## Finding the strain along [0001] under uniaxial stress that gives CoNiTe2 (P-3m1) the wanted maximum zone-centre phonon frequency without LO shift

The task is to find the strain along [0001] under uniaxial stress that brings the maximum zone-centre phonon frequency without LO shift of CoNiTe2 (P-3m1) to 178 cm⁻¹, within 3 cm⁻¹, using SevenNet-l3i5 in SevenNet 0.13.0. The runs available to us cover -2, -1, 0, +1 and +2 %, and nothing in between.

The first run, at 0 %, gives 202 cm⁻¹.

That's too high, and from one run we can't tell which way to move, so the next run is at -1 %. It gives 215 cm⁻¹.

Put a straight line through the last two results and it crosses the target around +1.8 %. The closest setting on offer is +2 %, which gives 177 cm⁻¹.

Close enough to 178 cm⁻¹, and the search ends after three runs.